This page tracks a search through 11 films with (001) faces that contain bromine for an electron affinity of 1.31 eV within 0.20 eV, with each candidate calculated separately in GPAW 26.7.0 at the PBEsol level.

For each candidate, the mean nearest-neighbour distance is known from earlier work, and the table below summarises it.

```
candidate         crystal structure                     film  mean nearest-neighbour distance (Å)
Cs2RbBr3(001)                     –  10 Å, Cs at the surface                               3.4223
RbAg2Br3(001)                     –  10 Å, Ag at the surface                               2.9209
CsSrBr3(001)                   Pnma                    4.0 Å                               3.0309
Rb2CuBr2Cl2(001)               Cmce                    7.1 Å                               2.5850
RbK2Br3(001)                      –   10 Å, K at the surface                               3.3163
LiBr(001)                 rock salt                   13.8 Å                               2.6591
NbSeBr(001)                   F-43m                   10.3 Å                               2.5713
NaAsBrF5(001)                     –   8 Å, Br at the surface                               1.9091
BaBr2(001)                     Pnma                   19.7 Å                               3.2123
CsBr(001)                 rock salt                    7.2 Å                               3.5245
Ba2BrCl3(001)                     –   9 Å, Br at the surface                               3.0448
```

Among films with (001) faces that contain bromine, a larger mean nearest-neighbour distance has mostly gone together with a smaller electron affinity in earlier results. We use this to choose the next candidate. Starting with RbK2Br3(001), the electron affinity is 1.82 eV. The target lies below this value. The next crystal should have a larger mean nearest-neighbour distance, and Cs2RbBr3(001), at 3.4223 Å, is chosen. Its result is 1.18 eV. This is the crystal we were looking for, so the search ends here, after two runs.